The question is which of 14 crystals that contain vanadium has a bulk modulus of 184 GPa, within 7 GPa. The bulk modulus is calculated with PET-OMat-S in UPET, one candidate at a time. Earlier calculations have already provided the formation energy of every candidate, summarised in the table that follows.

```
candidate,formation energy (eV/atom)
VMnAg5 (Cm),0.238
NbVAsP (Imm2),-0.676
Ta3VN2 (P3m1),-0.847
TiVC (P3m1),-0.569
VCrP8 (C2),-0.324
VAlSb (P3_112),-0.067
VGaC2 (R3m),0.405
ZrV2N3 (P-3m1),-1.223
VFe5Co4 (P4/mmm),-0.061
Nb3V3Fe2 (R3m),-0.014
NbVC2 (Imma),-0.435
HfVCo4Si4 (Cmmm),-0.552
V2SiGe3 (Amm2),-0.153
VW2N3 (Pmn2_1),-0.621
```

Within crystals that contain vanadium, previous results suggest that a higher formation energy usually comes with a lower bulk modulus, so the formation energy serves as a guide.

First to be calculated is ZrV2N3, which comes out at 233 GPa. The value is too high, which points to a higher formation energy. The next choice, Ta3VN2 at −0.847 eV/atom, yields 247 GPa. For Ta3VN2 the result departed from the target against expectation, showing that the formation energy is only part of the picture. The search carries on from here. As the result is too high, the search moves to a higher formation energy and takes HfVCo4Si4 (−0.552 eV/atom), which comes out at 183 GPa. This result lies within the tolerance, and the crystal is the one sought.